## Which of the crystals with the rock-salt structure meets a set density

Which of 14 crystals with the rock-salt structure has a density of 5.1 g/cm³, within 0.2 g/cm³? We calculate the density one candidate at a time with PBEsol in the unnamed code.

The candidates and their known mean atomic masses are as follows.

| candidate | mean atomic mass (u) |
|---|---|
| NaCl | 29.22 |
| CsI | 129.91 |
| ZrSi | 59.65 |
| TlBr | 142.14 |
| ScBr | 62.43 |
| NbSi | 60.50 |
| TiB | 29.34 |
| NaBr | 51.45 |
| BaS | 84.70 |
| CdS | 72.23 |
| IrS | 112.14 |
| ZrB | 51.02 |
| CaSe | 59.52 |
| MoS | 64.00 |

For crystals with the rock-salt structure, earlier results mostly pair a higher mean atomic mass with a higher density. Candidates are picked with this in mind.

We start with CaSe, which gives 3.9 g/cm³. With the result too low, we turn to CdS, which has a higher mean atomic mass (72.23 u). Result: 6.1 g/cm³. A straight line through the last two results puts the target at a mean atomic mass of about 66.45 u. Of the candidates left, MoS comes nearest with 64.00 u, and it gives 7.2 g/cm³. Against expectation, MoS took the value away from the target. Clearly more than mean atomic mass matters here, and the search goes on. With the result too high, we turn to NbSi, which has a lower mean atomic mass (60.50 u). Result: 6.1 g/cm³. Above target, so we choose a lower mean atomic mass. ZrSi (59.65 u) gives 5.2 g/cm³. This crystal is the one sought, so the search ends after five runs.